Screening crystals that contain bismuth for a chosen formation energy

Let us find, among 12 crystals that contain bismuth, one whose formation energy is −2.05 eV/atom within 0.08 eV/atom. We calculate the candidates one by one with PBEsol in VASP 6.6.1. Earlier calculations give the mean nearest-neighbour distance for each candidate, as listed here.

| candidate | structure | mean nearest-neighbour distance (Å) |
|---|---|---|
| SrBiAsS6 | P312 | 2.4608 |
| Al2Ga5BiO12 | R3 | 1.9359 |
| CaZn2BiSb | Pmmm | 2.7040 |
| LaFe2BiO6 | R3 | 2.0151 |
| LaGa2BiO6 | P-3m1 | 2.0123 |
| Bi4IBr3O4 | Pm | 2.4883 |
| LaTi2BiO6 | Cm | 2.0643 |
| GeBiSbS4 | I-4m2 | 2.7046 |
| Sr2FeBiO6 | P4/mmm | 2.1098 |
| V3Bi2 | R-3m | 2.6802 |
| Ag3BiSe4 | C2/m | 2.6602 |
| LaNiBi | half-Heusler | 2.8694 |

Earlier results for crystals that contain bismuth show that those with a larger mean nearest-neighbour distance mostly have a higher formation energy. We use this to guide the choice. We start with Ag3BiSe4, which gives −0.13 eV/atom. That's above the target. Next is LaGa2BiO6, whose mean nearest-neighbour distance is smaller at 2.0123 Å, and it gives −2.10 eV/atom. That matches the target of −2.05 eV/atom, so the search ends with this crystal.